## Search for the strain along [100] under uniaxial stress at which Al2Ga3As5 (I-4m2) reaches a given volume per atom

For Al2Ga3As5 (I-4m2), the strain along [100] under uniaxial stress is varied until the volume per atom comes to 23.65 Å³ within 0.03 Å³. Runs use VASP with TPSS. Only the settings -1.5, 0, +1.5 and +3 % are available for runs.

At 0 %, the first calculation gives 23.27 Å³. It is known that stretching a crystal usually gives it more volume. As the value so far is too low, +3 % is chosen next and yields 23.64 Å³. This meets the target 23.65 Å³ within the tolerance. The search ends here, after two runs.